Which of 14 crystals of space group R3 that contain oxygen has a bulk modulus of 105.1 GPa, within 4.0 GPa? We calculate the bulk modulus for one candidate at a time, with MACE-MPA-0 in MACE 0.3.16. Known formation energy of the candidates, from earlier calculations:

```json
[
  {"candidate": "Ti3CuAgP6TeO24", "formation energy (eV/atom)": -2.335},
  {"candidate": "MgTi2CdO6", "formation energy (eV/atom)": -2.730},
  {"candidate": "Li2BiAsO6", "formation energy (eV/atom)": -1.520},
  {"candidate": "Na2NbSbO6", "formation energy (eV/atom)": -2.155},
  {"candidate": "RbLiNb2O6", "formation energy (eV/atom)": -2.587},
  {"candidate": "LaAl2Ga5O12", "formation energy (eV/atom)": -2.408},
  {"candidate": "La5AlO9", "formation energy (eV/atom)": -3.490},
  {"candidate": "LiTaNbAgO6", "formation energy (eV/atom)": -2.387},
  {"candidate": "Al3BiO6", "formation energy (eV/atom)": -2.587},
  {"candidate": "Li2NbAsO6", "formation energy (eV/atom)": -2.119},
  {"candidate": "ScInO3", "formation energy (eV/atom)": -2.621},
  {"candidate": "Mg2TiSnO6", "formation energy (eV/atom)": -2.646},
  {"candidate": "LaRuBi2O6", "formation energy (eV/atom)": -1.718},
  {"candidate": "LaScAlGaO6", "formation energy (eV/atom)": -3.076}
]
```

Earlier results for crystals of space group R3 that contain oxygen show that those with a higher formation energy mostly have a lower bulk modulus. This guides the choice.

Run 1, Li2BiAsO6: 64.9 GPa.

Since the value is too low, we pick Li2NbAsO6, whose formation energy is lower at -2.119 eV/atom. The result is 74.4 GPa.

The result is below the target, so the next candidate has a lower formation energy. LiTaNbAgO6, at -2.387 eV/atom, gives 101.9 GPa.

That matches the target of 105.1 GPa, so this crystal is the one sought. The search ends after three runs.